Candidates: 14 crystals that contain aluminium. Wanted: an effective hole mass of 0.317 mₑ, allowing 0.050 mₑ. Each is calculated in turn with HSE06 in the unnamed code.

Table of band gaps for the candidates, taken from earlier calculations:

| candidate | structure | band gap (eV) |
|---|---|---|
| AlIn2AsP2 | Cm | 1.71 |
| Y2ScAlO6 | C2/m | 5.89 |
| GaAlAs2 | P3m1 | 1.62 |
| BaHfAl2O6 | R32 | 4.79 |
| ScAlIn2O6 | C2/m | 3.24 |
| AlN | wurtzite | 5.62 |
| GaAlP2 | P3m1 | 2.30 |
| La2ScAlO6 | C2/m | 5.49 |
| Lu2ScAlO6 | C2/m | 5.56 |
| GaAlSb2 | P3m1 | 0.89 |
| BaZrAl2O6 | R32 | 4.60 |
| Sc2AlN3 | I4/mmm | 1.31 |
| BaTiAl2O6 | R32 | 3.00 |
| ScAlGa2O6 | C2/m | 3.61 |

In earlier results for crystals that contain aluminium, a larger effective hole mass was mostly found together with a larger band gap. This steers the choice. Began with AlIn2AsP2 and got 0.229 mₑ. Going to a larger band gap because the value is too low: GaAlP2, band gap 2.30 eV, result 0.343 mₑ. This is the crystal sought (target 0.317 mₑ). Search stopped after two runs.